### Change in volume per atom of Pd (fcc) as a function of pressure, and where it meets the target

The question here is at which pressure the change in volume per atom of Pd (fcc) reaches -2.10 %, within 0.10 %. I answered it with MEAM calculations in LAMMPS. I should say that runs are possible at 1.5, 3, 4.5 and 6 GPa and at nothing in between.

The first run, at 1.5 GPa, gave -0.75 %. The first run was at one end of the available settings, and its result came out too high. That leaves only the settings on one side, so the next run used 3 GPa, which gives -1.46 %. Drawing a straight line through the last two results puts the target at roughly 4.4 GPa. The closest setting I could use was 4.5 GPa, and it gave -2.14 %. That meets the target within the tolerance, so there was no need to go further. In all, the search used three runs.